Among 14 crystals that contain germanium, one with a mean nearest-neighbour distance of 1.87 Å (tolerance 0.05 Å) is wanted. Candidates are calculated singly with r2SCAN in VASP. The mean atomic mass is available for each candidate beforehand:

```
candidate         structure  mean atomic mass (u)
Si2Ge7Sn                R3m                    68
Si4GeSnN8                Pm                    30
Sr3HfGeO7              I4mm                    52
Si2GeSnO8              P3m1                    31
HfSi2Ge4SnO16          C2/m                    37
GeBi2Se4              I-4m2                   115
PdMoGe               P4/nmm                    92
TiVSi2Ge2                C2                    50
Si5Ge7                   C2                    54
MgCdSiGeO6               R3                    33
GeC7                     Cm                    20
Pt2SiGe              Pmc2_1                   123
InCdGe         half-Heusler                   100
LaCoGe2                Cmcm                    86
```

Previous results for crystals that contain germanium show mean atomic mass and mean nearest-neighbour distance rising together in most cases, with a higher mean atomic mass usually paired with a larger mean nearest-neighbour distance. This guides the selection.

We start with PdMoGe. Its mean nearest-neighbour distance comes out as 2.59 Å. Since the value is too high, we choose HfSi2Ge4SnO16, whose mean atomic mass is lower at 37 u. The result is 1.86 Å. This crystal matches the target of 1.87 Å, and the search ends after two runs.